I wanted to find the biaxial strain in the (001) plane at which HfSi2GeO8 (I-4m2) has a strain normal to the plane of 0.61 % (tolerance 0.10 %), so I ran the unnamed code with PBE at several settings. Of all the settings, only -1.6, -0.8, +0.8 and +1.6 % are open to me for runs.

My first run, at +1.6 %, gave -1.10 %.

The last result was too low, and since a crystal that is stretched in a plane usually gets thinner across it, -0.8 % was the sensible next setting. That run gave 0.61 %.

This meets the target of 0.61 % within the tolerance, and I ended the search after two runs.